Problem: at which pressure does the density of Ba2CuTe3 (P-6) reach 5.89 g/cm³, within 0.05 g/cm³? We answer this with PET-OMAD-S calculations in UPET. Calculations are available only at the following settings: 0, 4, 6 and 8 GPa.

A first calculation at 0 GPa returns 4.20 g/cm³. Physics tells us that pressure raises the density. With the current value too low, the search moves to 6 GPa, which gives 5.75 g/cm³. Continuing in the same direction to 8 GPa gives 5.98 g/cm³. The settings 6 GPa and 8 GPa are neighbours, and the target of 5.89 g/cm³ lies between their results, yet neither result is close enough. The nearer one is 8 GPa, with 5.98 g/cm³. A straight line between the two results reaches the target at about 7.2 GPa.